# On the pressure required for a given volume per atom of Si (diamond)

For Si (diamond), the pressure is sought at which the volume per atom comes to 19.849 Å³, within 0.030 Å³. Each run is a calculation with Stillinger-Weber in LAMMPS. The set of settings at which calculations were possible is limited to 0, 1, 2 and 3 GPa.

The first calculation, at 0 GPa, gives 20.023 Å³. The value obtained so far is too high. Since pressure lowers the volume per atom, the next run uses 2 GPa, which gives 19.643 Å³. Drawing a straight line through the two most recent results suggests about 0.9 GPa. The run is therefore made at 1 GPa, the nearest available setting, and yields 19.830 Å³. With this result inside the tolerance, the search is complete after three runs.